Selecting from crystals that contain cadmium by minimum direct gap

Among 12 crystals that contain cadmium, one with a minimum direct gap of 2.163 eV is sought. The tolerance is 0.060 eV. Candidates are calculated one after another with G0W0@r2SCAN in VASP. The structures used here come from an earlier relaxation with r2SCAN. For every candidate, the mean atomic mass is already known. It is given in the table below.

```
candidate   structure  mean atomic mass (u)
MgCd2Se3         P3m1                 81.01
MgCd3S4         I-42m                 61.22
Mg2ZnCdO4        P3m1                 36.30
Cd2Pb2TeS3        R3m                107.88
ZnCd5S6          P3m1                 68.32
Ca2CdO3         P-3m1                 40.09
GaInCdO4          R3m                 51.56
BeCd2Se3         P3m1                 78.46
CdHgSeS          Pmm2                106.01
Cd2PbSe3         P3m1                111.49
BeCd3S4         I-42m                 59.31
MgCdSeS          Pmm2                 61.94
```

For crystals that contain cadmium, earlier results link mean atomic mass and minimum direct gap. A higher value of one mostly comes with a lower value of the other. The choice of candidates follows this.

Candidate 1 is MgCdSeS, with a minimum direct gap of 3.045 eV. The target is lower than this. A higher mean atomic mass is needed. MgCd2Se3, with 81.01 u, yields 2.062 eV. The last two results define a straight line. It reaches the target at a mean atomic mass of about 79.05 u. BeCd2Se3 is nearest among those left, at 78.46 u, and it gives 1.969 eV. The value for BeCd2Se3 moved away from the target. This shows that the mean atomic mass is only part of the picture. The search proceeds. Because the result is too low, ZnCd5S6 is calculated next, as its mean atomic mass of 68.32 u is lower. It gives 2.181 eV. The tolerance is met. The search ends after four runs.